Se2C (Pa-3): pressure for a specified minimum direct gap

Task: find the pressure at which the minimum direct gap of Se2C (Pa-3) reaches 2.43 eV, within 0.04 eV. Calculations with r2SCAN+rVV10 in the unnamed code answer this. Calculations can be set up at 0, 1.5, 3 and 6 GPa and at no other settings.

Starting at 0 GPa gives 2.70 eV. The first run already used a setting at the end of the range, and its value came out too high. That leaves only the settings on one side of it, so the next run uses 3 GPa. It gives 2.27 eV. A straight line through the last two runs reaches the target near 1.9 GPa. The nearest available setting, 1.5 GPa, gives 2.44 eV. The result lies within the tolerance, and no further runs are needed.